Identifying a crystal among crystals that contain zinc with a required bulk modulus

Which of 14 crystals that contain zinc has a bulk modulus of 132.1 GPa, within 5.0 GPa? The bulk modulus is calculated for one candidate at a time with SevenNet-l3i5 in SevenNet. Earlier calculations provide the volume per atom for every candidate, as given in the following table.

| candidate | structure | volume per atom (Å³) |
|---|---|---|
| ZnNiAgPd | Cm | 14.667 |
| Sc4ZnCdO8 | F-43m | 12.840 |
| Zn2Hg2TeSe2S | R3m | 27.582 |
| Zn2Co2Ru2SiGe | P-4m2 | 12.633 |
| CaZn4CdO6 | Cm | 13.995 |
| Zn4CdGeO6 | Cm | 13.708 |
| Mg2Zn2Cd2SO5 | Cm | 15.075 |
| ZnSiO3 | C2/m | 9.825 |
| Zn4CdCuO6 | Cm | 13.043 |
| MgZn2CdO4 | P1 | 13.411 |
| Zn3HgTe3S | Pmm2 | 28.755 |
| ZnIn2GeO6 | R-3 | 11.639 |
| Hf2ZnO5 | Cmcm | 13.650 |
| Mg3ZnO4 | R-3m | 9.779 |

Among crystals that contain zinc, a larger volume per atom has in earlier results mostly gone together with a lower bulk modulus. The search makes use of this tendency. The first candidate is Mg2Zn2Cd2SO5, with a bulk modulus of 92.6 GPa. Since the value falls short of the target, the next candidate has a smaller volume per atom. This is ZnSiO3 (9.825 Å³), which yields 170.2 GPa. Drawing a straight line through the last two points gives a volume per atom of approximately 12.403 Å³. Among the candidates not yet calculated, Zn2Co2Ru2SiGe (12.633 Å³) is nearest, and it gives 193.7 GPa. For Zn2Co2Ru2SiGe, the result departs from the target despite the trend, which indicates that factors other than volume per atom play a part. The search goes on. Being too high, the last result points to a larger volume per atom. ZnNiAgPd, with 14.667 Å³, is calculated next and gives 128.5 GPa. With this result inside the tolerance, the crystal is identified and the search stops.